**Finding the share of Br replaced by S that gives TiBr4 (C2/c) a wanted maximum gap near the Fermi level**

We look for the share of Br replaced by S that brings the maximum gap near the Fermi level of TiBr4 (C2/c) to 1.230 eV, allowing a deviation of 0.100 eV. The runs are PBE+D3(BJ) calculations carried out in VASP 6.6.1. Here the available settings are 0, 4.17, 6.25 and 12.5 %, and results exist for no others.

Starting at 6.25 %, the result is 0.910 eV. The result falls short of the target, and one run cannot tell us which way to go. A second run at 4.17 % gives 0.988 eV. The value moved the right way but not far enough. A run further on, at 0 %, gives 1.639 eV. No available setting meets the tolerance. The settings 0 % and 4.17 % are neighbours and their results bracket 1.230 eV, but both miss it by too much. The best we can offer is 4.17 %, which gives 0.988 eV, while linear interpolation between the two places the target at roughly 2.6 %.